Suppose we need the mean nearest-neighbour distance of Ti2TaRu3 (Cmmm) to be 2.6408 Å, to within 0.0010 Å. At which shear strain between [001] and [100] does that happen? Calculations with PET-OMAD-S in UPET 0.3.1 can tell us. You cannot pick any value you like here. Runs are possible at 0, +0.75, +1.5 and +2.25 %, and at no other settings.

At +0.75 %, the first run comes out at 2.6540 Å.

That is too high. With only one run, we do not yet know which way to go, so a second run is made at +2.25 %. It gives 2.6404 Å.

We are now within the tolerance, which ends the search after two runs.